This page follows a search among 8 crystals of space group Imm2 for a transverse speed of sound of 2.1 km/s, within 0.1 km/s. Each candidate gets its own PET-MAD-S 1.6 calculation in UPET 0.3.1.

Previous calculations supply the mean nearest-neighbour distance for all candidates. We list them here.

```json
[
  {"candidate": "Cu2SiTe3", "mean nearest-neighbour distance (Å)": 2.538},
  {"candidate": "Ga2In3P5", "mean nearest-neighbour distance (Å)": 2.430},
  {"candidate": "Ga2In3As5", "mean nearest-neighbour distance (Å)": 2.517},
  {"candidate": "Al6BAs6P", "mean nearest-neighbour distance (Å)": 2.382},
  {"candidate": "Ga3AsN2", "mean nearest-neighbour distance (Å)": 2.047},
  {"candidate": "Ga2In3N5", "mean nearest-neighbour distance (Å)": 2.016},
  {"candidate": "GaInTlSb3", "mean nearest-neighbour distance (Å)": 2.770},
  {"candidate": "Ga5Sb3P2", "mean nearest-neighbour distance (Å)": 2.460}
]
```

Among crystals of space group Imm2, a larger mean nearest-neighbour distance mostly goes with a lower transverse speed of sound, according to earlier results. This guides which candidate we try.

First comes Ga2In3As5, with a result of 2.4 km/s.

This is too high, so we move to a crystal with a larger mean nearest-neighbour distance: Cu2SiTe3, with 2.538 Å. It gives 2.1 km/s.

This crystal meets the target of 2.1 km/s, so the search ends after two runs.